Films that contain calcium: search for a given work function

To find which of 11 films that contain calcium reaches a work function of 3.731 eV within 0.070 eV, we ran PBEsol calculations in the unnamed code, one candidate at a time. Earlier calculations had given the mean nearest-neighbour distance for every candidate, as shown in the following table.

```
candidate	crystal structure	film	mean nearest-neighbour distance (Å)
CaRuO3(100)	Pnma	8.3 Å	1.9991
Sr2Ca2BiSbO(100)	I4mm	11.9 Å	2.7243
CaNiGe(100)	P4/nmm	6.2 Å	2.5113
CaVO3(100)	–	8 Å, O at the surface	1.9243
Ca4Bi2O(100)	I4/mmm	7.0 Å	2.6774
CaSb2(100)	Cmcm	9.1 Å	2.9928
CaLi2(10-10)	–	11 Å, Ca at the surface	3.1705
CaPdBN(100)	P4/nmm	16.8 Å	1.8270
BaCaLi4(10-10)	–	11 Å, Ba at the surface	3.1391
CaCu2O3(100)	Pmmn	6.1 Å	1.9014
CaRu4Sn6(001)	I-42m	14.7 Å	2.6590
```

Among films that contain calcium, a larger mean nearest-neighbour distance had mostly gone with a smaller work function in earlier results, and we chose candidates accordingly.

1. The search began with CaCu2O3(100). Its work function was 4.001 eV.
2. Too high. The next candidate, CaRuO3(100), had a larger mean nearest-neighbour distance of 1.9991 Å and came out at 4.530 eV.
3. For CaRuO3(100), the value moved away from the target, which showed that the mean nearest-neighbour distance was not the only factor. We carried on with the search. Since the result was too high, we chose CaRu4Sn6(001), with a larger mean nearest-neighbour distance (2.6590 Å). Its result was 4.604 eV.
4. Against the rule of thumb, CaRu4Sn6(001) took the result further from the target. The mean nearest-neighbour distance alone did not decide it, and we continued. Since the result was too high, we chose CaLi2(10-10), with a larger mean nearest-neighbour distance (3.1705 Å). Its result was 2.848 eV.
5. From a linear estimate through the last two results, the target lay near a mean nearest-neighbour distance of 2.9133 Å. Of the candidates left, CaSb2(100) came closest with 2.9928 Å. It gave 3.663 eV.

So this was the crystal in question, found after five runs.